**Step by step: setting the lattice parameter a of PbTiO3 (I4/mcm) with the pressure**

At which pressure does the lattice parameter a of PbTiO3 (I4/mcm) reach 5.546 Å? We allow a tolerance of 0.008 Å and find the answer with PBE calculations in VASP. It helps to know from the start that runs are possible only at 0, 4, 8, 12 and 16 GPa and at no setting in between.

As a starting point we choose 0 GPa, and the calculation gives 5.606 Å. The value so far is too high. We know that pressure usually shortens the lattice parameters, so the next setting should lie on the side this points to. We try 4 GPa, which gives 5.563 Å. That step helped, but the target is still ahead. We continue in the same direction to 8 GPa, which gives 5.524 Å. Here no available setting gives the target. The neighbouring settings 4 GPa and 8 GPa give results on either side of 5.546 Å, yet both fall outside the tolerance. The nearest result comes from 4 GPa, which gives 5.563 Å. If we draw a straight line between the two results, it meets the target at about 5.7 GPa.